**Finding the thickness of a film with (11-20) faces that sets the electron affinity of ZnCdSeS (R3m)**

The electron affinity of ZnCdSeS (R3m) should come to 4.00 eV, give or take 0.02 eV. We vary the thickness of a film with (11-20) faces and compute the electron affinity with r2SCAN in the unnamed code. The search is limited to 4, 6, 8 and 10 Å. Runs at other settings are not possible.

A first calculation at 4 Å returns 3.53 eV. After a first run at the end of the range that came out too low, only one direction is left. 8 Å gives 3.96 eV. The change was in the right direction but too small. A run further on, at 10 Å, gives 4.01 eV. The result meets the tolerance. We stop here.